Target: a density of 6.505 g/cm³ for ZnHgSeS (R3m), within 0.020 g/cm³, reached by adjusting the pressure. Method: optB88-vdW, in SIESTA. We can perform runs at 0, 1, 2 and 4 GPa, but at no other settings.

Starting at 2 GPa, the result is 6.609 g/cm³. The value so far is too high. Since pressure raises the density, the next run moves to 0 GPa, which gives 6.398 g/cm³. From the last two results a linear estimate of 1.0 GPa follows. The nearest available setting to this is 1 GPa, which gives 6.507 g/cm³. The result lies close enough to the target of 6.505 g/cm³, and the search stops after three runs.